**Screening of crystals that contain aluminium for a prescribed effective electron mass**

Sought is the crystal among 9 crystals that contain aluminium with an effective electron mass of 0.088 mₑ, within 0.010 mₑ. The effective electron mass is calculated one candidate at a time with RPBE in Quantum ESPRESSO. All structures had been relaxed with PBE before the values were calculated. The band gap of each candidate is known from earlier calculations and is listed below.

```
candidate   structure  band gap (eV)
ScAl2InN4          Pm          2.219
Al3InO6            R3          3.626
ScAlGa2O6          Cm          3.239
AlInO3            R3c          2.403
Al3InAs4        P-43m          1.208
Al2SbAs           R3m          0.445
ScAl3In2N6       P3m1          0.908
TiTaAlO6       P4_2nm          2.052
Al2AsP            R3m          1.498
```

Earlier results for crystals that contain aluminium show that those with a larger band gap mostly have a larger effective electron mass. This is used to guide the choice of candidates. ScAl2InN4 is calculated first, giving 0.263 mₑ. The result is too high. Al2AsP, whose band gap is smaller at 1.498 eV, follows and gives 0.332 mₑ. The result for Al2AsP moved away from the target, against the rule of thumb, so the band gap is not all that counts. The search is continued. Since the value is too high, ScAl3In2N6 is calculated next for its smaller band gap of 0.908 eV. The result is 0.261 mₑ. This is too high, so a crystal with a smaller band gap is taken next: Al2SbAs, with 0.445 eV. It gives 0.093 mₑ. With four runs made in total, this crystal is identified as the one sought.